Aim: find the pressure at which Mg3ZnO4 (Pm-3m) has a change in volume per atom of -2.91 %, within 0.30 %. Method: PBE+D4, run in CP2K 2026.2. Calculations are limited to 5, 10, 15 and 20 GPa.

At 10 GPa, the first calculation gives -5.56 %.
This falls short, but a single run gives no direction. A second run, at 20 GPa, gives -9.86 %.
Drawing a straight line through the last two results puts the target near 3.8 GPa. At 5 GPa, the nearest available, the value is -2.98 %.
That is within the tolerance, so the search ends here.